The task here is to find the biaxial strain in the (100) plane that brings the mean nearest-neighbour distance of W4SeS7 (Cm) to 2.4143 Å, with a tolerance of 0.0007 Å. The answer comes from calculations with GFN1-xTB using tblite. Calculations are available only at the following settings: -2.4, -1.6, -0.8 and 0 %.

At 0 %, the first calculation gives 2.4239 Å. The value so far is too high. Since stretching a crystal usually moves its atoms apart, the next setting should lie on the side this indicates, so we try -1.6 %. It gives 2.4144 Å. The result lies within the tolerance, so no further runs are needed.